This entry searches for the strain along [010] under uniaxial stress at which the uniaxial stress of LiAuTe (Fddd) is 0.224 GPa, allowing 0.040 GPa. PBE calculations in VASP 6.6.1 supply the values. The calculations can be set up at -3, -1.5, +1.5 and +3 %, and at no other settings.

The run at +3 % comes out at 0.393 GPa. The value so far is too high. Since more stretching needs more tensile stress, the next run moves to −1.5 %, which gives −0.213 GPa. The straight line through the two latest points crosses the target at roughly +1.7 %. At +1.5 %, the nearest setting, the value is 0.204 GPa. The target of 0.224 GPa is now met within the tolerance, so the search ends after three runs.

The runs described so far are listed below in the order in which they were done.

```
strain (%)  uniaxial stress (GPa)
3                           0.393
−1.5                       −0.213
1.5                         0.204
```